The question is at which pressure the volume per atom of GaInBi2O6 (P-6m2) reaches 14.20 Å³, within 0.03 Å³. Calculations with PET-MAD-S 1.6 in UPET 0.3.1 are used to answer it. Runs can be carried out at 0, 1.5, 3 and 6 GPa, and at no other setting.

The first setting tried is 0 GPa. It gives 14.32 Å³. The value so far is too high. It is known that pressure lowers the volume per atom. The next run therefore uses 1.5 GPa, which gives 14.18 Å³. This lies within the tolerance of the target, and the search ends.